At which biaxial strain in the (001) plane does the minimum optical phonon frequency of HfPd2 (I4/mmm) reach 118.09 cm⁻¹, within 0.60 cm⁻¹? Calculations with PBE in Quantum ESPRESSO 7.5 can answer this. Runs were possible at a fixed set of settings only. These were 0, +0.8, +1.6 and +2.4 %.

At 0 %, the calculation gives 129.39 cm⁻¹. The search began at an extreme setting. The result came out too high. Only settings on one side can bring it down, so +0.8 % is next. The new value is 125.58 cm⁻¹. A straight line through the last two runs hits the target at about +2.37 %. The nearest available setting is +2.4 %. It gives 117.76 cm⁻¹. This is close enough to the target of 118.09 cm⁻¹. The search stops after three runs.